Among 11 films that contain calcium, we look for a surface energy of 0.524 J/m², give or take 0.010 J/m². The candidates are calculated one after another using SevenNet-l3i5 in SevenNet 0.13.0. Earlier work has given us the mean nearest-neighbour distance for all candidates, shown in the following table.

```
candidate        crystal structure    film  mean nearest-neighbour distance (Å)
CaSe(001)                rock salt  11.9 Å                                2.944
Ca3Al2GaSb(100)               Imm2   6.5 Å                                2.838
Ca2MgPdPt(100)                Imm2   4.3 Å                                2.693
CaC2(001)                     Cmcm  11.9 Å                                1.754
CaAg2P2(100)                I4/mmm   6.3 Å                                2.504
Ca4TeCI2(010)                 C2/m   4.2 Å                                2.628
BaCa2As2(100)               Cmc2_1   6.9 Å                                2.928
Na5SrCaP3(100)               I-4m2   9.9 Å                                2.941
Ca6MgAu(100)                  C2/m  11.8 Å                                2.982
CaYAsS(110)                 P4/mmm  11.4 Å                                2.842
SrCaGe(001)                   Pnma   4.6 Å                                3.016
```

We let earlier results for films that contain calcium guide the choice. In those, the ones with a larger mean nearest-neighbour distance mostly have a lower surface energy.

First up is Ca3Al2GaSb(100). Its surface energy is 0.581 J/m².

Since the result is above the target, we pick a crystal with a larger mean nearest-neighbour distance, namely Ca6MgAu(100) (2.982 Å). It gives 0.173 J/m².

Drawing a straight line through the two latest results suggests a mean nearest-neighbour distance of about 2.858 Å. The closest remaining candidate is CaYAsS(110) (2.842 Å), which gives 0.531 J/m².

That matches the target of 0.524 J/m², so this is the crystal we were looking for, found after three runs.